Here the goal is a maximum zone-centre phonon frequency without LO shift of 414 cm⁻¹, to within 20 cm⁻¹, among 9 crystals that contain silicon. I did the calculations one by one with LDA in VASP. The table below lists the volume per atom of every candidate, as known from earlier calculations.

```
candidate     structure  volume per atom (Å³)
Li2SiO3          Cmc2_1                 9.409
NbSi               Cmmm                15.215
ZrSiO4             Cmmm                10.109
TiSi2          fluorite                16.574
Pt6SiGe2          P-62m                14.707
CrSi2            P6_222                11.453
FeCoRuSi          F-43m                11.355
Be2Si      antifluorite                11.877
Zr5SiN8             I-4                12.706
```

Earlier results for crystals that contain silicon suggest that the maximum zone-centre phonon frequency without LO shift is mostly lower when the volume per atom is larger. That guided my choice.

I started with Be2Si, which gives 467 cm⁻¹.

Since the value is too high, the next choice is Zr5SiN8, whose volume per atom is larger at 12.706 Å³. The result is 781 cm⁻¹.

That result for Zr5SiN8 goes against the trend, so the volume per atom alone doesn't decide it. I continued from this point. Since the value is too high, the next choice is TiSi2, whose volume per atom is larger at 16.574 Å³. The result is 313 cm⁻¹.

The straight line through the last two points hits the target around a volume per atom of 15.739 Å³. NbSi is closest among the rest, with 15.215 Å³, and gives 410 cm⁻¹.

So this crystal is the answer, after four runs.